We search 11 crystals of three elements for a mean nearest-neighbour distance of 2.22 Å within 0.05 Å, computing one candidate at a time with rev-vdW-DF2 in VASP 6.6.1.

Here is the known mean atomic mass of each candidate.

| candidate | mean atomic mass (u) |
|---|---|
| NiSBr (Pmmn) | 56.9 |
| Ga2SeS (Cm) | 62.6 |
| ReMo3Se8 (Imm2) | 92.2 |
| W3MoS8 (Imm2) | 75.3 |
| MgGe3O4 (Amm2) | 38.3 |
| InBiS3 (R3m) | 84.0 |
| AlB4N5 (Cm) | 14.0 |
| Sb6Te7Se2 (C2/m) | 118.8 |
| CrWO6 (P2_1/m) | 41.5 |
| TiAl3O6 (R3) | 22.5 |
| SrMgI4 (R-3m) | 103.3 |

The choice follows a trend from earlier results for crystals of three elements. Where the mean atomic mass is higher, the mean nearest-neighbour distance is mostly larger as well. The search begins with Sb6Te7Se2. The calculation yields a mean nearest-neighbour distance of 2.95 Å. The value is too high. Next is Ga2SeS, whose mean atomic mass of 62.6 u is lower, and the result is 2.41 Å. Joining the last two results by a straight line, you expect the target at a mean atomic mass of about 42.8 u. You pick CrWO6, at 41.5 u, and get 1.73 Å. A linear estimate from the last two results points to a mean atomic mass near 56.7 u. The closest remaining candidate is NiSBr (56.9 u), which yields 2.29 Å. The search ends here without a match. The results so far and the rule that guides the search place the mean atomic mass of the wanted crystal between 41.5 u and 56.9 u, but none of the untried candidates lies in that range. The closest result is that of NiSBr, at 2.29 Å.